**Selecting, from crystals of space group R-3, a crystal of given longitudinal speed of sound**

The question considered here is which of 11 crystals of space group R-3 reaches a longitudinal speed of sound of 5.35 km/s to within 0.20 km/s. Calculations in SevenNet with SevenNet-0 address it, candidate by candidate. For all candidates, the mean atomic mass is known in advance and is given below.

| candidate | mean atomic mass (u) |
|---|---|
| Zr3Au4 | 151.7 |
| MgTiO3 | 24.0 |
| Li2TaSbO6 | 41.3 |
| RbAuC2N2 | 55.7 |
| MnNiO3 | 32.3 |
| MgGeO3 | 29.0 |
| Na2NbSbO6 | 35.7 |
| Ta6Nb | 168.4 |
| Li2TaPO6 | 32.2 |
| Sr2TaBiO6 | 66.1 |
| In2O3 | 55.5 |

For crystals of space group R-3, previous results suggest that the mean atomic mass and the longitudinal speed of sound tend to move in opposite directions: those with a higher mean atomic mass mostly have a lower longitudinal speed of sound. This serves as a guide in the present search.

1. The calculation for MnNiO3, taken first, gives 6.50 km/s.
2. This value is too high, so a crystal with a higher mean atomic mass is considered next: RbAuC2N2, whose mean atomic mass is 55.7 u. It gives 1.91 km/s.
3. A straight line through the last two results places the target at a mean atomic mass of about 38.2 u. Of the remaining candidates, Na2NbSbO6 comes nearest, with 35.7 u, and it gives 6.85 km/s.
4. Linear estimation from the two latest results indicates a mean atomic mass of about 41.8 u. Of those remaining, Li2TaSbO6 (41.3 u) is the nearest, and it gives 6.38 km/s.
5. The result is above the target, which points to a crystal with a higher mean atomic mass. For In2O3, with a mean atomic mass of 55.5 u, the value obtained is 5.30 km/s.

With this result, the crystal sought has been found, the target of 5.35 km/s having been met after five runs.